**Screening crystals that contain iridium by density**

The search asks which of 15 crystals that contain iridium has a density of 9.5 g/cm³, within 0.4 g/cm³. The density is calculated with PBE in CP2K, one candidate at a time.

Each candidate's mean atomic mass was already known, and these values are collected below.

| candidate | mean atomic mass (u) |
|---|---|
| PdIrSi2 (Pmn2_1) | 88.7 |
| PdIr3Si3Ge (Pm) | 105.0 |
| RhIrO4 (Cmmm) | 59.9 |
| Ir4SiGe (R-3m) | 144.9 |
| TiAlIrRu (P4mm) | 92.0 |
| NiIrGe2 (Pmn2_1) | 99.0 |
| Pt2Ir2Si3Ge (Pm) | 116.4 |
| CaIrSO2 (P4/mmm) | 59.3 |
| NiIrSi2 (Pmn2_1) | 76.8 |
| CaIrS2O (Cmcm) | 62.5 |
| CaIrO3 (Cmcm) | 56.1 |
| PtIr (WC type) | 193.7 |
| NiIr3Si2Ge2 (Fmm2) | 104.6 |
| IrMoSiGe (Pmm2) | 97.2 |
| TiIrO4 (Cmmm) | 50.7 |

Since earlier results for crystals that contain iridium show that those with a higher mean atomic mass mostly also have a higher density, the mean atomic mass served as a guide in choosing the next candidate.

Calculating CaIrO3 first yields a density of 8.0 g/cm³. To bring the value up, the search turns to NiIrSi2, which has a higher mean atomic mass of 76.8 u. Its result is 9.5 g/cm³. That result matches the target of 9.5 g/cm³, so this crystal is the one that was sought.